Screening crystals that contain palladium for a chosen longitudinal speed of sound

The task is to find which of 10 crystals that contain palladium reaches a longitudinal speed of sound of 5.362 km/s ±0.050 km/s. Candidates are run one by one with MACE-MPA-0 in MACE. Previous calculations provide the mean nearest-neighbour distance for each candidate, listed below.

| candidate | structure | mean nearest-neighbour distance (Å) |
|---|---|---|
| Pd5Pt3Ge8 | Pm | 2.52 |
| Fe2Ni2PdPt3 | Pmmm | 2.66 |
| Fe2Pd3Pt2 | I4/mmm | 2.67 |
| Fe4Pd | R-3m | 2.48 |
| Al3PdPt3Ge | P1 | 2.59 |
| MnPdSi | P-62m | 2.49 |
| Ga2PdPt5 | I4/mmm | 2.78 |
| FeCo2Pd2 | I4/mmm | 2.52 |
| NiPd2PtSi4 | P4mm | 2.42 |
| SrPd4Pt | Cmmm | 2.79 |

For crystals that contain palladium, previous calculations show mean nearest-neighbour distance and longitudinal speed of sound mostly moving in opposite directions: a larger mean nearest-neighbour distance, a lower longitudinal speed of sound. The choice follows from that.

I started with Fe2Pd3Pt2. Its longitudinal speed of sound comes out as 4.322 km/s.

As the value fell short of the target, NiPd2PtSi4, whose mean nearest-neighbour distance is smaller at 2.42 Å, was calculated next and gave 5.336 km/s.

That is the one, so no further candidates need to be checked.